Calculations with MACE-MPA-0 in MACE are used to find, among 12 crystals of space group R-3c, a crystal whose formation energy equals -1.513 eV/atom to within 0.100 eV/atom. Only one candidate is calculated at a time. Values of volume per atom from earlier calculations are given below for all candidates.

```
candidate  volume per atom (Å³)
LuAlO3                    9.988
TaAgO3                   12.505
LaScO3                   13.487
NdGaO3                   11.838
Hf3N2                    13.955
AlGaS3                   18.709
LiOsO3                   10.026
Sr3LiIrO6                14.085
Al5Mo                    15.153
ZnSiO3                   11.219
ScBS3                    19.271
Al5Ni                    14.741
```

In earlier results for crystals of space group R-3c, the volume per atom and the formation energy mostly increase together. This relation, limited to crystals of space group R-3c, served as a guide in the search.

The calculation for Al5Ni, chosen as the first candidate, gives -0.103 eV/atom. This result is too high, so a crystal with a smaller volume per atom is taken next: ZnSiO3, with a volume per atom of 11.219 Å³. It gives -2.053 eV/atom. Assuming a linear relation between the last two points, the target corresponds to a volume per atom of roughly 12.194 Å³. Among the candidates left, TaAgO3 is closest at 12.505 Å³, and it yields -2.151 eV/atom. Against the expected tendency, TaAgO3 gives a value further from the target, so the volume per atom cannot be the sole criterion. Further calculations are performed. A crystal with a larger volume per atom is required because the result lies below the target. Hf3N2, with a volume per atom of 13.955 Å³, is calculated next and gives -1.496 eV/atom. This is within the tolerance of the target, -1.513 eV/atom, and this crystal is therefore identified as the one sought. The search ended after four runs.